We are looking for a crystal among 14 silver-doped crystals whose change in volume per atom is 1.463 %, to within 0.090 %. Each candidate is calculated with PET-OMAD-S in UPET, one after the other. For each candidate, the distance to the site's neighbours is known from previous calculations, as listed below.

| candidate | crystal structure | defect | mean distance to neighbours (Å) |
|---|---|---|---|
| In2CuAu3 | P4mm | Ag-doped, cell of 24 atoms | 2.8479 |
| Cu | fcc | Ag-doped, cell of 27 atoms | 2.5774 |
| NaLiPt4 | F-43m | Ag-doped, cell of 24 atoms | 3.0701 |
| Al2CdSe4 | I4_1/amd | Ag-doped, cell of 28 atoms | 2.5542 |
| ZnCdTe2 | R3m | Ag-doped, cell of 28 atoms | 2.7568 |
| PtMo3 | Pm-3n | Ag-doped, cell of 32 atoms | 2.7874 |
| IrRu | R-3m | Ag-doped, cell of 32 atoms | 2.7372 |
| LiTlNi2 | P6_3/mmc | Ag-doped, cell of 24 atoms | 2.5505 |
| Mg2Si | antifluorite | Ag-doped, cell of 48 atoms | 2.7468 |
| ZnTe | zinc blende | Ag-doped, cell of 32 atoms | 2.7144 |
| Li3Pb | Fm-3m | Ag-doped, cell of 32 atoms | 2.8327 |
| InPt7 | Fm-3m | Ag-doped, cell of 32 atoms | 2.7822 |
| CaCuO2 | P4/mmm | Ag-doped, cell of 32 atoms | 2.5957 |
| Zr2Ir | I4/mcm | Ag-doped, cell of 24 atoms | 2.8412 |

For silver-doped crystals, previous results suggest that the distance to the site's neighbours and the change in volume per atom tend to move in opposite directions: a larger distance to the site's neighbours mostly means a smaller change in volume per atom. The search makes use of this.

A first run for Ag-doped Mg2Si yields -0.472 %. The target lies higher, so we went to a crystal with a smaller distance to the site's neighbours: Ag-doped LiTlNi2, at 2.5505 Å, which gives 1.502 %. With this value inside the tolerance, the search is complete and this crystal is the answer.